Target: a mean nearest-neighbour distance of 2.6269 Å for WTeSe (single layer), within 0.0020 Å. Setting: biaxial strain in its plane. Method: PBEsol in VASP. The available settings are limited to 0, +1.2, +2.4 and +4.8 %.

The search opens with a run at 0 %. The result is 2.5937 Å. The value so far is too low. Since stretching a crystal usually moves its atoms apart, the next run uses +1.2 %, which gives 2.6011 Å. The last two runs, joined by a straight line, suggest about +5.4 %. At +4.8 %, the nearest setting on offer, the result is 2.6268 Å. Close enough to 2.6269 Å, so no further runs are needed.